# A target minimum direct gap among crystals of space group P-3m1

Out of 13 crystals of space group P-3m1, we want the one with a minimum direct gap of 2.02 eV, within 0.20 eV. Candidates are calculated in turn with G0W0@PBE, using VASP. We used structures already relaxed with rev-vdW-DF2 and did not relax them again. Listed below is the known mean atomic mass for each of the candidates.

| candidate | mean atomic mass (u) |
|---|---|
| Ge2As2Te5 | 103.7 |
| Zn3H4O5 | 23.3 |
| Ga2Cd2O5 | 49.4 |
| GeBi4Te7 | 150.1 |
| Y2Ge2O5 | 44.8 |
| Hf2PtSe2S4 | 93.1 |
| Cd3H4O5 | 35.1 |
| Y2Ge2Te5 | 106.8 |
| Sc2Ge2Se5 | 70.0 |
| MgIn2H8 | 23.8 |
| MgB2H8 | 4.9 |
| Pb2Bi2Se5 | 136.4 |
| Sc2Ge2S5 | 43.9 |

For crystals of space group P-3m1, earlier results point to a pattern: when the mean atomic mass is higher, the minimum direct gap is mostly smaller. We choose candidates with that in mind. The first calculation, for Y2Ge2O5, gives a minimum direct gap of 1.37 eV. That is too low, so the next pick has a lower mean atomic mass: Cd3H4O5, at 35.1 u. It gives 1.91 eV. So this crystal is the one we were looking for.